We look for a band gap of 1.8 eV, within 0.1 eV, among 8 crystals of space group Cm that contain nitrogen. The band gap is calculated with LDA in CP2K, one candidate at a time. We did not relax the structures with the same method. That step was done with PBE. We do not need to calculate the mean atomic mass. It is known for all candidates:

| candidate | mean atomic mass (u) |
|---|---|
| Sc2AlIn2BN6 | 37 |
| Al2BN3 | 18 |
| Ti2VMoN4 | 37 |
| Al5In3N8 | 37 |
| ScAl2Ga2InN6 | 36 |
| B6PN5 | 14 |
| AlGa5P2N4 | 41 |
| Y3Sc2InN6 | 46 |

To choose, we use what earlier results show for crystals of space group Cm that contain nitrogen. Those with a higher mean atomic mass mostly have a smaller band gap.

First up is Al2BN3, with a band gap of 4.4 eV. The result is too high. We move to a higher mean atomic mass and take Sc2AlIn2BN6 (37 u). It gives 1.3 eV. A straight line through the last two results puts the target at a mean atomic mass of about 34 u. Of the crystals left, ScAl2Ga2InN6 comes nearest, at 36 u. It gives 1.9 eV. The search is over after three runs: this crystal is the one we were looking for.